Which share of Ge replaced by Si gives Ge3Sn3N8 (Imm2) a band gap of 1.601 eV, within 0.050 eV? We address this with G0W0@PBEsol calculations in VASP. Before computing these properties, we relaxed each structure with HSE06. Calculations are available only at 0, 33.3, 66.7 and 100 %.

Our first run uses 100 % and returns 2.642 eV. Starting from the end of the range gives a value that exceeds the target. All remaining settings lie on one side. The next choice is 66.7 %, giving 2.243 eV. A linear estimate places the target near 13 %. The closest available setting is 0 %. The run gives 1.621 eV. It matches 1.601 eV within the tolerance. The search ends after three runs.